### Selecting among films that contain lead by ionisation energy

The aim is to find, among 8 films that contain lead, one whose ionisation energy equals 5.6 eV within 0.1 eV. Candidates are calculated one at a time with r2SCAN, using the unnamed plane-wave code. Earlier calculations give the band gap for every candidate, as listed in the following table.

| candidate | crystal structure | film | band gap (eV) |
|---|---|---|---|
| Ge2Pb3Te5(11-20) | – | 11 Å, Ge at the surface | 0.2 |
| SnPb2Se3(100) | Immm | 4.3 Å | 1.7 |
| Pb2TeSe(001) | C2/m | 7.3 Å | 0.5 |
| SnPbO3(110) | Cmcm | 12.4 Å | 2.2 |
| TlPbI3(110) | Cmcm | 8.7 Å | 2.9 |
| PbSbS2Br(100) | C2/m | 6.8 Å | 0.6 |
| Sr3Hg2PbCl12(11-20) | – | 8 Å, Hg at the surface | 2.7 |
| Pb7SeS6(100) | C2/m | 8.6 Å | 1.0 |

Among films that contain lead, a larger band gap mostly goes with a higher ionisation energy, according to earlier results. The search uses this trend.

The calculation begins with Ge2Pb3Te5(11-20) and yields 4.8 eV. Being below the target, the result calls for a larger band gap. The next candidate, Pb7SeS6(100) at 1.0 eV, gives 4.8 eV. Since the result falls short of the target, the next candidate has a larger band gap. This is SnPbO3(110) (2.2 eV), which gives 5.6 eV. This matches the target of 5.6 eV, so the search ends with this crystal.